The question here is at which share of La replaced by Lu the Young's modulus of La2Zr2O7 (Fd-3m) reaches 226.00 GPa, within 0.60 GPa. We answer it with PBEsol calculations in the unnamed code. The available settings are limited to 0, 25, 50, 75 and 100 %.

Starting at 100 %, the result is 235.62 GPa. The first run already used a setting at one end of the range, and its result came out too high. That leaves only the settings on one side, so the next run uses 50 %, which gives 228.78 GPa. A linear estimate from the last two runs points to about 30 %. The nearest setting we can use is 25 %, and it gives 226.01 GPa. That is within the tolerance, so the search ends here.